At which pressure does the lattice parameter c of NbMoSeS3 (P3m1) reach 11.748 Å, within 0.030 Å? We answer this with calculations using PBE+D3(BJ) in VASP 6.6.1. Settings in between cannot be run. The allowed settings are 0, 1.5, 3, 4.5 and 6 GPa.

We start at 4.5 GPa. The result is 11.616 Å.

So far the result is too low. Since pressure usually shortens the lattice parameters, we move to 1.5 GPa. The result is 11.875 Å.

The last two runs give a linear estimate of about 3.0 GPa. The nearest available setting is 3 GPa. There we get 11.729 Å.

The result agrees with 11.748 Å within the tolerance. The search ends after three runs.